**Looking through crystals that contain lanthanum for a given band gap**

We look among 14 crystals that contain lanthanum for one with a band gap of 1.32 eV, within 0.10 eV. The band gap is calculated with LDA in GPAW 26.7.0, one candidate after another. The atomic positions and cell shapes had already been relaxed with PBEsol before the present calculations.

The mean atomic mass of each candidate is already known and is listed in the table below.

```
candidate   structure  mean atomic mass (u)
LaNbO4          P-4m2                 49.30
LaYAl2O6         Imm2                 37.78
KLaTi2O6       P4/mmm                 36.97
Ba2LaNbO6        C2/m                 60.25
LaHfCoAu         Amm2                143.33
NaLaTi2O6      P4/mmm                 35.36
KLaTi2O6         Amm2                 36.97
NaLaTi2O6       Fm-3m                 35.36
KLaTa2O6       P4/mmm                 63.59
La2Ga4NiPd       Amm2                 90.23
La2MnCoPb2      P-4m2                134.35
LaTaPb2O6        C2/m                 83.03
CsLaSn2O6       I-42m                 60.52
La2CuAgSi2      P-6m2                 84.23
```

Earlier results for crystals that contain lanthanum show that those with a higher mean atomic mass mostly have a smaller band gap. We use this to guide the choice among the candidates.

The search opens with KLaTi2O6 (Amm2), which gives 1.81 eV. To bring the value down, the next candidate is LaNbO4, with a higher mean atomic mass, namely 49.30 u. Its result is 1.32 eV. With this value inside the tolerance, the search is complete after two runs, and this crystal is the one sought.